# Finding the biaxial strain in the (111) plane that gives CaO (rock salt) the mean nearest-neighbour distance we want

At which biaxial strain in the (111) plane does CaO (rock salt) reach a mean nearest-neighbour distance of 2.401 Å, within 0.002 Å? I worked this out with PBEsol calculations in the unnamed plane-wave code. Runs are possible at -1.6, -0.8, 0, +0.8 and +1.6 % and at no setting in between.

I started at 0 %, which gave 2.384 Å.

With the current value too low, and given that stretching a crystal usually moves its atoms apart, the sensible next step was +1.6 %. It produced 2.402 Å.

That was close enough, so the search ended after two runs.

An interpolation between the runs places exactly 2.401 Å at about +1.511 %.